Among 12 crystals of space group P4/mmm, we want the one that reaches an effective hole mass of 0.496 mₑ, within 0.050 mₑ. We compute the effective hole mass with PBE in CP2K, one crystal after another. Earlier calculations tell us the minimum direct gap of all the candidates. Let us write them down.

```
candidate   minimum direct gap (eV)
Ba2ScTaO6                       1.3
NbGaPb2O6                       1.3
In2ICl                          1.0
NbInPb2O6                       1.7
NbAlSn2O6                       0.5
Ca2ScTaO6                       2.0
Cs2SnPbCl6                      1.5
Ca2TaInO6                       2.8
La2ScAlO6                       2.8
LuYSc2O6                        2.5
Tl2ICl                          1.9
K2SnPbBr6                       1.0
```

We lean on a trend from earlier results. In crystals of space group P4/mmm, the ones with a larger minimum direct gap mostly show a larger effective hole mass, and that tells us where to look.

The first candidate is NbInPb2O6, which gives 0.703 mₑ.

Since we're above the target, we try NbGaPb2O6, with its smaller minimum direct gap of 1.3 eV. It gives 0.494 mₑ.

This crystal meets 0.496 mₑ, and we need to look no further.